This entry searches 13 crystals of the CdI2 type for a density of states near the Fermi level of 0.215 states/eV per atom within 0.040 states/eV per atom, calculating one candidate at a time by r2SCAN in VASP.

The following table collects the volumes per atom of the candidates, taken from earlier calculations.

```json
[
  {"candidate": "BaGe2", "volume per atom (Å³)": 27.9},
  {"candidate": "Nb2N", "volume per atom (Å³)": 13.7},
  {"candidate": "Ta2Nb", "volume per atom (Å³)": 18.7},
  {"candidate": "Ta2C", "volume per atom (Å³)": 13.8},
  {"candidate": "Sn2O", "volume per atom (Å³)": 19.5},
  {"candidate": "NiIr2", "volume per atom (Å³)": 13.2},
  {"candidate": "Na2F", "volume per atom (Å³)": 19.2},
  {"candidate": "Co2Ag", "volume per atom (Å³)": 13.1},
  {"candidate": "MnCo2", "volume per atom (Å³)": 10.1},
  {"candidate": "Co2Rh", "volume per atom (Å³)": 12.1},
  {"candidate": "Ta2N", "volume per atom (Å³)": 13.4},
  {"candidate": "Al2Pb", "volume per atom (Å³)": 22.2},
  {"candidate": "V2N", "volume per atom (Å³)": 10.5}
]
```

Earlier results for crystals of the CdI2 type show that those with a larger volume per atom mostly have a lower density of states near the Fermi level, and I use this to guide the choice.

1. For Ta2N, the first candidate, the result is 0.387 states/eV per atom.
2. The value exceeds the target. Next comes Ta2C, with a larger volume per atom of 13.8 Å³, and it gives 0.227 states/eV per atom.

The search is complete after two runs, since this is the crystal sought.